Target: a volume per atom of 15.257 Å³ for Pd2SiGe (P2_1/m), within 0.004 Å³. The setting varied is biaxial strain in the (010) plane, and each run uses PBEsol in VASP 6.6.1. Runs can be performed only at 0, +0.75, +1.5 and +2.25 %.

First run: 15.232 Å³ at +0.75 %. So far the value is too low. It is known that stretching a crystal usually gives it more volume. Accordingly, +2.25 % is tried next and gives 15.290 Å³. By a linear estimate the target lies at about +1.40 %. The nearest setting is +1.5 %, and it returns 15.256 Å³. The result is close enough to the target, and no further runs are needed.